**A search over biaxial strain in the (0001) plane for a chosen minimum direct gap of GaCuO2 (R-3m)**

For GaCuO2 (R-3m), the question was at which biaxial strain in the (0001) plane its minimum direct gap would equal 1.900 eV, to within 0.007 eV. Runs with LDA in Quantum ESPRESSO 7.5 were made to answer it. Only the settings -1, 0, +1 and +2 % were available for the runs.

The first run, at 0 %, gave 1.945 eV. The value lay above the target, but one run did not indicate the direction of change. A second run at -1 % gave 1.986 eV. A straight line through the last two runs reached the target at about +1.1 %. The nearest available setting was +1 %, which gave 1.900 eV. This met the target within the tolerance, which concluded the search.